A crystal with a prescribed density from among crystals that contain aluminium

The question here is which of 13 crystals that contain aluminium has a density of 12.2 g/cm³, to within 0.3 g/cm³. I calculated the density of the candidates one after another with PET-OMAD-S, using UPET.

The candidates and their known mean atomic masses are shown in the table below.

```
candidate           mean atomic mass (u)
AlB2SbP2 (P3m1)                       39
Al6Cu3Ir (P3m1)                       54
Al6SbAs3P2 (Cm)                       48
Al2GaInO6 (R3)                        33
AlGa7As6P2 (Cm)                       64
Al2InP2N (I-4m2)                      41
InAlSb2 (R3m)                         96
AlGaIn2Sb4 (P-42m)                   102
AlGa2In2P5 (I-4m2)                    55
BaAl4 (Fmmm)                          49
Al2PtRh (P4/mmm)                      88
Al2GaIn2As5 (Cm)                      73
Hf2AlRu3 (P-3m1)                     115
```

Within crystals that contain aluminium, earlier calculations show that the density mostly rises together with the mean atomic mass, such that a higher mean atomic mass means a higher density. The search followed this trend.

1. My first calculation was for Al2PtRh, giving 10.7 g/cm³.
2. The value falls short of the target. I therefore chose a candidate with a higher mean atomic mass, namely AlGaIn2Sb4 (102 u), and obtained 5.3 g/cm³.
3. For AlGaIn2Sb4 the value moved away from the target rather than toward it. The mean atomic mass therefore does not account for everything, but I kept using it as a guide. With the result too low, I selected Hf2AlRu3, which has a higher mean atomic mass of 115 u. It yielded 12.4 g/cm³.

This agrees with 12.2 g/cm³ within the tolerance, so no further candidates needed to be examined.